**Setting the minimum direct gap of WBr2O2 (Pmma) by variation of strain along [100] under uniaxial stress**

For WBr2O2 (Pmma), the strain along [100] under uniaxial stress is varied until the minimum direct gap comes to 0.74 eV within 0.01 eV. Method: rev-vdW-DF2, program: CP2K. The available settings are limited to -1, -0.5, 0, +0.5 and +1 %.

A first run at 0 % gives 0.69 eV. The value is below the target. A second run at -0.5 % is made to find the direction and gives 0.74 eV. This is within the tolerance, and the search ends.